This section shows how the pressure needed for a lattice parameter c of 5.07 Å in MoSeO2 (P4/mmm) can be found by calculation. We accept a deviation of 0.01 Å and use revPBE in SIESTA 5.4.2. Only the settings 0, 5, 10 and 15 GPa are available for the calculations.

The first run, at 0 GPa, gives 5.17 Å.

Our result is too high, and we use what is known to decide the next step. As pressure usually shortens the lattice parameters, the appropriate setting is 5 GPa. With it we obtain 5.07 Å.

With this result the target is met within the tolerance. In total the search required two runs.